Target volume per atom: candidates from crystals of space group C2/c

This search goes through 16 crystals of space group C2/c one at a time, calculating the volume per atom with PBE in VASP 6.6.1, until one reaches 19.61 Å³ within 0.40 Å³. The mean atomic mass is available for all the candidates, as follows.

```
candidate   mean atomic mass (u)
Dy2Co3Si5                     64
CaAl4O7                       22
ZnGeO3                        37
BaFeRhGe9                     79
Hg2As3I                      125
CoAsP3                        45
Ag2PdP2O7                     41
AuSbO4                        64
YMn2O4                        38
YNi2B2                        46
TiSi2O6                       22
Sc3AlInN5                     35
SrCoPt3As6                   107
BaNi4Sb6                     100
MnAs2P2                       53
HfCo2P12                      45
```

The choice is steered by earlier results for crystals of space group C2/c, in which mean atomic mass and volume per atom mostly rise together, a higher mean atomic mass going with a larger volume per atom.

The first candidate is TiSi2O6, and its volume per atom comes out as 12.06 Å³. The value falls short, so we pick BaFeRhGe9, with a higher mean atomic mass of 79 u. Result: 19.78 Å³. This crystal is the one sought, and the search ends.